Which of the crystals of space group R3m has the required volume per atom

Which of 13 crystals of space group R3m has a volume per atom of 28.66 Å³, within 0.90 Å³? To answer this, we calculate the volume per atom of one candidate after another with PBEsol in VASP.

The table below gives the mean atomic mass of every candidate, which is known beforehand.

```
candidate    mean atomic mass (u)
Ga2In3As2P3                  72.7
HfSiCN                       58.1
Al7Sb3P4                     48.4
Ga4Sb3As                     89.9
Sc2Ni2SnSe                   67.5
AlGa2InSb4                   96.0
BiP                         120.0
InAlSb2                      96.3
AlAgPt3O8                    65.2
Ru4GeC3                      64.1
WMoB4                        53.8
Al3InSb3N                    71.9
CsRbSI3Br3                   96.8
```

Since earlier results for crystals of space group R3m show that a higher mean atomic mass mostly accompanies a larger volume per atom, we let the mean atomic mass guide the choice.

1. For InAlSb2, the first candidate, the volume per atom is found to be 31.88 Å³.
2. As the result is too high, we proceed to Ga4Sb3As, whose mean atomic mass of 89.9 u is lower. The calculation gives 27.13 Å³.
3. A linear estimate from the last two results places the target near a mean atomic mass of 92.0 u. The closest remaining candidate is AlGa2InSb4, with 96.0 u. It yields 30.26 Å³.

The closest result of the search was 27.13 Å³, obtained for Ga4Sb3As. It does not complete the exercise, however. The rule applied throughout, combined with the results so far, confines the wanted mean atomic mass to the interval from 89.9 u to 96.0 u, and no untried candidate has a value there. After three runs, the search is ended without a crystal being found.